Among 9 crystals that contain silicon, a crystal with a minimum direct gap of 1.1 eV, within 0.2 eV, was sought. Candidates were calculated one after another with revPBE in ABINIT 10.8.3. Prior to these calculations, r2SCAN had been used to relax the crystal structures.

The following table lists the known mean atomic mass of each candidate.

```
candidate    structure  mean atomic mass (u)
ZrSiC2          P6_3mc                    36
SiGeO4            Imm2                    27
SiC           wurtzite                    20
SiC        zinc blende                    20
Si2GeC5             Cm                    24
Si2GeO6           C222                    25
Si2Ge             P3m1                    43
Si2CO6            C222                    18
TiSiC2            P3m1                    25
```

Among crystals that contain silicon, earlier results had shown that a higher mean atomic mass was mostly accompanied by a smaller minimum direct gap. I used this to choose the next candidate. The search began with Si2GeC5, which gave 1.8 eV. As the result lay above the target, SiGeO4 was taken next for its higher mean atomic mass of 27 u, and it gave 4.4 eV. Contrary to the rule of thumb, SiGeO4 moved the result away from the target. The mean atomic mass evidently did not decide the outcome on its own, and the search went on. Since the result was too high, the next candidate was chosen with a higher mean atomic mass. This was Si2Ge (43 u), which gave 0.6 eV. To bring the value up, the search moved to a lower mean atomic mass: ZrSiC2, with 36 u, gave 0.9 eV. This was the crystal that had been sought, and the search ended there.